### A search of films that contain magnesium for a specified ionisation energy

Which of 13 films that contain magnesium has an ionisation energy of 4.463 eV, within 0.080 eV? We calculated the ionisation energy with PBEsol in Quantum ESPRESSO 7.5, one candidate at a time.

Values of the band gap from earlier calculations are collected for all candidates in the following table.

```
candidate	crystal structure	film	band gap (eV)
MgCd4Te2Se3(11-20)	R3m	6.6 Å	1.604
Sr2MgB2S6(100)	C2/m	9.7 Å	1.599
Mg2ZnBeO4(110)	–	8 Å, Be at the surface	2.595
MgTiIn2N4(11-20)	P-6m2	7.0 Å	0.806
Mg3Zn2HgO6(100)	C2	9.8 Å	1.295
MgO(10-10)	wurtzite	8.6 Å	2.881
Mg4TeSe3(010)	Cm	4.3 Å	2.948
Mg4CdO5(010)	Immm	6.5 Å	2.219
MgSnO3(11-20)	R-3	5.3 Å	2.076
MgZn2S3(11-20)	R3m	5.8 Å	2.878
MgSb2(010)	P2_1/m	8.1 Å	0.248
MgAlGaO4(11-20)	R3m	4.7 Å	2.824
MgPb3S4(10-10)	R-3m	3.5 Å	0.179
```

Among films that contain magnesium, a larger band gap has mostly been found together with a higher ionisation energy in earlier results, and the selection of candidates was guided accordingly.

We began with MgZn2S3(11-20), for which the ionisation energy is 6.181 eV. To lower the result, we selected a crystal with a smaller band gap: MgTiIn2N4(11-20), at 0.806 eV. Its calculation yields 4.697 eV. Linear estimation from the two most recent results points to a band gap of about 0.479 eV. Among the remaining crystals, MgSb2(010), with 0.248 eV, is closest and gave 4.518 eV. This agrees with the target of 4.463 eV within the tolerance, so this crystal is the one sought, identified after three runs.